A crystal with a band gap of 5.063 eV, within 0.050 eV, was sought among 8 crystals of space group R32. The band gap was calculated for one candidate after another with B3LYP in VASP. The calculations were done on structures that had previously been relaxed with PBE. Below, each candidate is given with its mean atomic mass, which was known in advance.

```
candidate  mean atomic mass (u)
SrZrAl2O6                 32.88
ZrAl2PbO6                 44.84
MgZrAl2O6                 26.55
YGaO3                     41.33
BaZrAl2O6                 37.85
YAlO3                     32.78
YInO3                     50.34
CaZrAl2O6                 28.13
```

Earlier results for crystals of space group R32 show that those with a higher mean atomic mass mostly have a smaller band gap, and this was used to guide the choice of candidates.

The first calculation was done for CaZrAl2O6 and gave a band gap of 5.579 eV.

To bring the result down, SrZrAl2O6 was taken next, as its mean atomic mass of 32.88 u is higher. It gave 5.377 eV.

A straight line through the last two results puts the target at a mean atomic mass of about 40.26 u. Of the candidates left, YGaO3 comes nearest (41.33 u), and it gave 5.035 eV.

This agrees with the target of 5.063 eV within the tolerance, and the search was concluded with this crystal. In total, three runs were made.